This search targets a density of 15.3 g/cm³, within 0.3 g/cm³, among 12 crystals that contain nitrogen. Each candidate is calculated separately with PBE in the unnamed plane-wave code.

The table lists each candidate with its known mean atomic mass.

```
candidate	mean atomic mass (u)
Ga3InN4 (Pm-3m)	47.50
Sc3Al5N8 (Cm)	23.86
Ta2N (P-31m)	125.30
Ga3As2N (P-3m1)	62.17
HfB3N (P-6m2)	44.99
ZrTi3N4 (P4/mmm)	36.36
Cu3N (ReO3 type)	51.16
GeSn2N2 (Cmmm)	67.61
Al3BN2 (P3m1)	19.96
Ta2N (P6/mmm)	125.30
AlN (P3m1)	20.49
Mn3AlN4 (I-42m)	30.98
```

Among crystals that contain nitrogen, previous calculations indicate that those with a higher mean atomic mass tend to have a higher density. The search uses this trend.

Starting with Ga3As2N, we obtain a density of 6.4 g/cm³. Since the value lies below the target, we choose Ta2N (P-31m), a crystal with a higher mean atomic mass (125.30 u). It returns 15.5 g/cm³. After two runs, this crystal is identified as the one sought.